Searching crystals that contain mercury for a chosen minimum optical phonon frequency

This search goes through 13 crystals that contain mercury to find a minimum optical phonon frequency of 139.31 cm⁻¹, within 5.00 cm⁻¹. One candidate is calculated at a time, using LDA in Quantum ESPRESSO. Known values of the bulk modulus, from earlier calculations, are listed for each candidate below.

| candidate | structure | bulk modulus (GPa) |
|---|---|---|
| ZnCd2HgTe4 | P-4m2 | 49 |
| ZnCd2HgS4 | P-4m2 | 72 |
| Hg4Te3Se | P-43m | 51 |
| HgS | wurtzite | 67 |
| BeHgS2 | R3m | 76 |
| Cu2HgSiSe4 | I-42m | 77 |
| Hg2SeS | P3m1 | 61 |
| Zn3Hg2Te4Se | Imm2 | 54 |
| Cu2HgSiS4 | I-42m | 94 |
| MgHgO2 | R-3m | 116 |
| MgHgS2 | R3m | 63 |
| ZnHg2Te3 | I-4m2 | 50 |
| HgF2 | fluorite | 120 |

Among crystals that contain mercury, a higher bulk modulus mostly goes with a higher minimum optical phonon frequency, according to earlier results. The search uses this as a guide.

For a start, Zn3Hg2Te4Se is taken. Its minimum optical phonon frequency is 14.59 cm⁻¹. That is too low, so the next candidate has a higher bulk modulus: MgHgO2, with 116 GPa. It gives 137.99 cm⁻¹. This is the crystal the search was aiming for.